The task is to find, among 11 crystals of three elements, a crystal whose minimum direct gap is 2.70 eV to within 0.10 eV. Each candidate is calculated in turn with rVV10, using the unnamed code. From earlier calculations we know the mean nearest-neighbour distance of each candidate, and these values are collected in the table that follows.

| candidate | mean nearest-neighbour distance (Å) |
|---|---|
| MgAl2Se4 (R-3m) | 2.43 |
| H6C8O (P2_1) | 1.18 |
| WMoTe4 (Pmmn) | 2.77 |
| Ga2TeSe (R3m) | 2.55 |
| MoSeS (R3m) | 2.48 |
| SnPbO3 (P4mm) | 2.17 |
| BiBrO (Pnma) | 2.51 |
| WTeSe (P6_3mc) | 2.65 |
| Ge2Sb2Te5 (P-3m1) | 3.05 |
| AgSbCl4 (C2/m) | 2.71 |
| SnSO4 (Pnma) | 1.65 |

Among crystals of three elements, earlier results show that the minimum direct gap is mostly smaller when the mean nearest-neighbour distance is larger, which gives us a sensible order in which to test the candidates.

The first candidate is Ga2TeSe, and the calculation gives 0.34 eV.

The result lies below the target. Following the rule of thumb, we pick a crystal whose mean nearest-neighbour distance is smaller, namely H6C8O (1.18 Å), and obtain 2.76 eV.

The search among the crystals is complete, since this one meets the target of 2.70 eV.